### Finding the biaxial strain in the (11-20) plane that gives CdO (wurtzite) the wanted mean nearest-neighbour distance

Goal: find the biaxial strain in the (11-20) plane at which the mean nearest-neighbour distance of CdO (wurtzite) is 2.1945 Å, give or take 0.0005 Å. The calculations are done with PBEsol in VASP 6.6.1. Only a fixed set of settings is available for runs, namely 0, +1, +2 and +3 %.

We start at 0 % and get 2.1922 Å.

Running +1 % next gives 2.1943 Å. The choice of side comes from the fact that stretching a crystal usually moves its atoms apart, and the value before it was too low. This is close enough to the target of 2.1945 Å, which ends the search after two runs.